### Searching among crystals of space group P6_3/mmc that contain carbon for a chosen elastic constant C11

The search here runs through 8 crystals of space group P6_3/mmc that contain carbon, looking for an elastic constant C11 of 354.95 GPa within 5.00 GPa. Each candidate is calculated in turn with PET-OMat-S, using UPET 0.3.1.

Previous calculations supply the mean nearest-neighbour distance for all of the candidates, collected here.

\begin{tabular}{lr}
\hline
candidate & mean nearest-neighbour distance (Å) \\
\hline
AlW3C2 & 2.25 \\
Zr2TaC & 2.50 \\
Zr2VC & 2.46 \\
Zr2NbC & 2.50 \\
HfNb4C3 & 2.33 \\
Nb2SnC & 2.41 \\
Zr2RuC & 2.44 \\
Zr2TaC2 & 2.26 \\
\hline
\end{tabular}

A useful pattern holds for crystals of space group P6_3/mmc that contain carbon in earlier results: a larger mean nearest-neighbour distance mostly comes with a lower elastic constant C11.

First up is Nb2SnC, with a result of 260.29 GPa.

To bring the value up, a crystal with a smaller mean nearest-neighbour distance is chosen: Zr2TaC2, at 2.26 Å. It gives 332.39 GPa.

Since the value is below the target, AlW3C2 follows, its mean nearest-neighbour distance of 2.25 Å being smaller. It returns 356.46 GPa.

That matches the target of 354.95 GPa, so this crystal is the one sought.